We sought, among 11 crystals that contain copper, a crystal with a longitudinal speed of sound of 4.0 km/s to within 0.1 km/s. Candidates were calculated one after another with PET-OMat-S using UPET. Below, each candidate is listed together with its known mean atomic mass.

| candidate | structure | mean atomic mass (u) |
|---|---|---|
| GaCuHg2S4 | I-4 | 82.84 |
| NiCu4 | R-3m | 62.58 |
| Y2TiCuO6 | P2_1/m | 38.52 |
| Al2NiCu4Ag | Pm | 59.34 |
| Cu5Ir3 | Cmm2 | 111.80 |
| Cu4Se3C4SN4 | R3m | 39.20 |
| NiCu2Ag | P4/mmm | 73.41 |
| TiCu2Mo | Pmmm | 67.73 |
| CoNi3Cu8Ag4 | P3m1 | 73.43 |
| Al2CoCu | P2_1 | 44.11 |
| MnCuAuPt | Pmm2 | 127.63 |

Earlier results establish a tendency within crystals that contain copper: those with a higher mean atomic mass mostly have a lower longitudinal speed of sound. The candidates were chosen with this in mind.

The calculation for CoNi3Cu8Ag4, taken first, gives 4.6 km/s.

The value lies above the target. The next candidate, GaCuHg2S4, has a higher mean atomic mass of 82.84 u and gives 3.9 km/s.

With the tolerance met, this crystal is identified as the one sought.